At which biaxial strain in the (001) plane does the in-plane stress of AlGaN2O8 (C2) reach 0.567 GPa, within 0.100 GPa? We answer this with PBE calculations in CP2K. The available settings are -1.6, -0.8, +0.8 and +1.6 %. Runs at any other setting are not possible.

Our first calculation is at +1.6 %. It yields 1.207 GPa. So far the result is too high. Because more stretching needs more tensile stress, the next setting is +0.8 %. It gives 0.615 GPa. It is within the tolerance. So two runs were enough to reach the target.